Locating a crystal of specified substitution energy among chlorine-doped crystals

Which of 10 chlorine-doped crystals has a substitution energy of 1.6 eV, within 0.1 eV? The substitution energy is calculated for one candidate at a time with PET-OMAD-S in UPET.

The table below lists the distance to the site's neighbours for each candidate, taken from earlier calculations.

| candidate | crystal structure | defect | mean distance to neighbours (Å) |
|---|---|---|---|
| TaNbW2S8 | – | Cl-doped, sheet, cell of 36 atoms | 2.48 |
| KMo3Se3 | P6_3/m | Cl-doped, cell of 28 atoms | 2.60 |
| ZnGeSeC | R3m | Cl-doped, cell of 28 atoms | 2.47 |
| WMoN2 | P6_3/mmc | Cl-doped, cell of 32 atoms | 2.35 |
| Ni3Se4 | C2/m | Cl-doped, cell of 28 atoms | 2.45 |
| V5S4 | I4/m | Cl-doped, cell of 27 atoms | 2.42 |
| TiVRuC | P-3m1 | Cl-doped, cell of 32 atoms | 2.23 |
| Cd4Te3S | Pmm2 | Cl-doped, cell of 32 atoms | 2.91 |
| PbTe | NiAs type | Cl-doped, cell of 32 atoms | 3.27 |
| Cu2SeBr | R3m | Cl-doped, cell of 28 atoms | 2.35 |

The choice is guided by earlier results for chlorine-doped crystals, in which a larger distance to the site's neighbours is mostly accompanied by a lower substitution energy.

The first calculation, for Cl-doped Cu2SeBr, yields -0.2 eV. The result falls short of the target. The next candidate is therefore Cl-doped TiVRuC, whose distance to the site's neighbours is smaller at 2.23 Å, and it yields 1.6 eV. That result is within the tolerance, and this crystal is therefore the one sought.